Screening crystals of space group P6_422 for a chosen value of formation energy

We search 11 crystals of space group P6_422 for a formation energy of -0.5188 eV/atom, within 0.0600 eV/atom, calculating one candidate at a time with PBE in VASP 6.6.1.

Earlier calculations provide the volume per atom for each of the candidates, which we collect in the table below.

```json
[
  {"candidate": "MgNi3C2", "volume per atom (Å³)": 9.65},
  {"candidate": "Fe3AgB2", "volume per atom (Å³)": 10.57},
  {"candidate": "TiO2", "volume per atom (Å³)": 20.22},
  {"candidate": "TaSi2", "volume per atom (Å³)": 14.67},
  {"candidate": "VSi2", "volume per atom (Å³)": 12.77},
  {"candidate": "MgNi3B2", "volume per atom (Å³)": 10.00},
  {"candidate": "MgMn2NiB2", "volume per atom (Å³)": 10.79},
  {"candidate": "BSbO4", "volume per atom (Å³)": 14.91},
  {"candidate": "MgFe3B2", "volume per atom (Å³)": 10.35},
  {"candidate": "WSi2", "volume per atom (Å³)": 13.62},
  {"candidate": "CrSi2", "volume per atom (Å³)": 11.88}
]
```

To decide which candidate to try, we rely on earlier results for crystals of space group P6_422, in which those with a larger volume per atom mostly have a lower formation energy.

For the first candidate, BSbO4, the calculation gives -1.4833 eV/atom. The value is too low. A smaller volume per atom should help, so we take CrSi2, whose volume per atom is 11.88 Å³, and obtain -0.3567 eV/atom. Taking the last two results as points on a straight line places the target at a volume per atom near 12.32 Å³. With 12.77 Å³, VSi2 is the nearest remaining candidate. It gives -0.4852 eV/atom. This crystal satisfies the target of -0.5188 eV/atom, which ends the search.